At what biaxial strain in the (010) plane is the volume per atom of ZrTiO4 (Pmn2_1) equal to 18.863 Å³, within 0.030 Å³? We answer with PBEsol runs in GPAW 26.7.0. The available settings are limited to -1.6, -0.8, 0, +0.8 and +1.6 %.

We begin at 0 % and obtain 18.732 Å³. With the value too low and given that stretching a crystal usually gives it more volume, the search moves to +0.8 %. Result: 18.862 Å³. This matches 18.863 Å³ within the tolerance, which ends the search.